We look for the biaxial strain in the (001) plane at which the in-plane stress of Ag (C2/m) reaches −2.464 GPa, within 0.200 GPa, using rVV10 in VASP 6.6.1. Any run has to use one of -2.4, -1.2, +1.2 and +2.4 %.

First, at −1.2 %: −1.047 GPa. The value so far is too high. Since more stretching needs more tensile stress, the next run uses −2.4 %, which gives −2.359 GPa. Since this falls within the tolerance, no further run is needed.